Which pressure gives Nb (bcc) a Grüneisen parameter of 1.620? We accept results within 0.010. The calculations use VASP with PBE. Only a fixed set of settings can be used. These are 0, 1.5, 3 and 6 GPa.

The first setting is 1.5 GPa. It gives 1.675. We are above the target. To find the direction, we also run at 6 GPa. This gives 1.602. The target lies between the results at 1.5 GPa and 6 GPa. So we try 3 GPa, which lies between them. It gives 1.650. There is no setting between 3 GPa and 6 GPa. The target, 1.620, falls between their results, but neither is close enough. The best we can do is 6 GPa, which gives 1.602. If the value changed linearly between the two, it would reach the target at about 4.9 GPa.